We seek a crystal with a band gap of 3.7 eV, within 0.2 eV, among 10 crystals of space group P2_1. Each candidate is calculated in turn with PBE, using CP2K. The crystal structures were relaxed beforehand with PBEsol.

The mean atomic mass of each candidate needs no new calculation. It is given in the table below.

| candidate | mean atomic mass (u) |
|---|---|
| LuNbO4 | 55 |
| Al2CuPt | 78 |
| HfSi2GeO8 | 36 |
| CoNiSi2 | 43 |
| CoIrGe2 | 99 |
| ZrHf3O8 | 63 |
| CoMoGe2 | 75 |
| Cd3Se3O10 | 46 |
| WTeO6 | 51 |
| CoPtSi2 | 78 |

Among crystals of space group P2_1, a higher mean atomic mass mostly goes with a smaller value of the band gap, according to earlier results. The search uses this relation. First, CoIrGe2 is examined. Its band gap is 0.0 eV. Too low a value calls for a lower mean atomic mass. The candidate ZrHf3O8, with 63 u, is calculated next and gives 3.8 eV. With this result the sought crystal is found. The search is complete.